Target: a minimum direct gap of 4.540 eV for Si3N4 (P6_3/m), within 0.006 eV. Setting: pressure. Method: PBE in the unnamed plane-wave code. Calculations are available only at 0, 3, 6 and 9 GPa.

A first run at 0 GPa yields 4.452 eV. The search began at an end of the available settings. That result falls short of the target. The next candidate is 6 GPa, on the only side left. It yields 4.540 eV. The result lies within the tolerance. The search ends after two runs.